Target: a band gap of 3.8 eV, within 0.1 eV. Candidates: 13 crystals that contain lead. Method: HSE06@PBE in GPAW 26.7.0, one candidate per run. The structures used here come from a prior relaxation with PBE.

The following table gives the mean atomic mass of each candidate, known before the search.

| candidate | structure | mean atomic mass (u) |
|---|---|---|
| ZrPbS3 | Pnma | 79 |
| SrPb2Cl6 | I4/mmm | 79 |
| Pb4TeS3 | Cc | 132 |
| BaPbAsBr | Pmm2 | 125 |
| ZrPbS3 | P4mm | 79 |
| CdPbTe2 | R3m | 144 |
| Cs4PbBr6 | R-3c | 111 |
| PtPbF6 | R-3m | 65 |
| PbZrO3 | Amm2 | 69 |
| HfSi2PbN4O2 | P1 | 53 |
| BaPbSeS | R3m | 114 |
| HfPbO2F2 | R3m | 76 |
| TaAlPb2O6 | Pmm2 | 72 |

The search is guided by earlier results for crystals that contain lead, in which a higher mean atomic mass mostly came with a smaller band gap. The first candidate is SrPb2Cl6. Its band gap comes out as 3.3 eV. The result falls short of the target. Next comes PbZrO3, whose mean atomic mass is lower at 69 u. Result: 3.7 eV. This matches 3.8 eV within the tolerance. The search ends here.